Goal: a longitudinal speed of sound of 8.043 km/s for SrO (rock salt), within 0.100 km/s, by choice of share of Sr replaced by Ca. The runs are done with PBEsol in Quantum ESPRESSO. Only the settings 0, 25, 50, 75 and 100 % are available for runs.

The search begins at 75 %, with a result of 7.266 km/s. Too low, but a single point does not tell the direction. The second run, at 25 %, gives 6.208 km/s. That step went in the wrong direction. A run at 100 %, on the opposite side, yields 8.051 km/s. This meets the target of 8.043 km/s within the tolerance, and the search stops.

The following table summarizes every run in the order in which it was performed.

| share replaced (%) | longitudinal speed of sound (km/s) |
|---|---|
| 75 | 7.266 |
| 25 | 6.208 |
| 100 | 8.051 |